At which biaxial strain in the (001) plane does the density of YPt3 (Cu3Au type) reach 16.14 g/cm³, within 0.02 g/cm³? To answer this I ran calculations with r2SCAN in the unnamed plane-wave code. Only the settings -1, 0, +1 and +2 % can be run, and no values in between.

The calculation at 0 %, the first of the series, gave 16.29 g/cm³. It is known that stretching a crystal usually lowers its density. As the value was too high, the next run used +1 %, and the result was 16.15 g/cm³. With this result the target is met within the tolerance, after two runs.